FeNiB (Ima2): dependence of the volume per atom on biaxial strain in the (001) plane

The aim is to find the biaxial strain in the (001) plane at which the volume per atom of FeNiB (Ima2) equals 9.247 Å³ to within 0.020 Å³. Calculations were performed with PBE in SIESTA 5.4.2. Within this data set, the setting takes the values 0, +1.2, +2.4 and +3.6 % only.

Starting at 0 %, the calculation gives 9.025 Å³. It is known that stretching a crystal usually gives it more volume. As the value so far is too low, the next run used +1.2 % and yielded 9.142 Å³. The last two results, connected by a straight line, meet the target at about +2.3 %. At +2.4 %, the closest available setting, the result is 9.254 Å³. The result agrees with the target of 9.247 Å³ within the tolerance, so no further runs were made.